**Reaching a target net spin moment per atom in Na2Ti2Sb2O (I4/mmm) by adjusting the biaxial strain in the (001) plane**

At what biaxial strain in the (001) plane does the net spin moment per atom of Na2Ti2Sb2O (I4/mmm) come to 0.014 μB, within 0.005 μB? Calculations with PBE in CP2K answer this. The available settings are limited to -2.4, -1.2, 0, +1.2 and +2.4 %.

The first run, at +1.2 %, gives 0.092 μB. That is too high, and a single run doesn't tell us which way to go, so a second run is made at +2.4 %. It gives 0.122 μB.

Drawing a straight line through the last two results, we expect the target near -1.9 %. We take the closest available setting, -2.4 %, and get 0.015 μB. This lies within the tolerance around the target of 0.014 μB, and the search stops after three runs.